## Picking one of the crystals of space group I-4 by its band gap

In this example we search among 10 crystals of space group I-4. The goal is a band gap of 0.590 eV, within 0.100 eV. We run r2SCAN calculations in VASP, one candidate after another. The crystal structures were relaxed before these calculations. This was done with another method, PBEsol. Each candidate has a known mean atomic mass. The following table lists them.

| candidate | mean atomic mass (u) |
|---|---|
| GaCu2BTe4 | 89.75 |
| Cu2HgSnS4 | 71.83 |
| Ga2CuAgSe4 | 78.34 |
| ZrHfTi2O8 | 41.12 |
| CrAgMoBiO8 | 49.40 |
| Cu2HgSnSe4 | 95.28 |
| AlInCu2Se4 | 73.10 |
| Na2SbPN4 | 31.84 |
| LiFePO4 | 22.54 |
| Cu2HgSnTe4 | 119.60 |

Here is a useful pattern from earlier results. Among crystals of space group I-4, the band gap is mostly smaller when the mean atomic mass is higher. This guides the search. Let us begin with ZrHfTi2O8. Its band gap is 3.594 eV. This result is too high. So we pick a crystal with a higher mean atomic mass. We choose Cu2HgSnTe4, whose mean atomic mass is 119.60 u. It gives 0.000 eV. A straight line through the last two results puts the target at a mean atomic mass of about 106.72 u. Of the remaining candidates, Cu2HgSnSe4 comes nearest (95.28 u), and it gives 0.000 eV. This result is too low. So we pick a crystal with a lower mean atomic mass. We choose Ga2CuAgSe4, whose mean atomic mass is 78.34 u. It gives 0.568 eV. This crystal is the one we wanted. The search ends after four runs.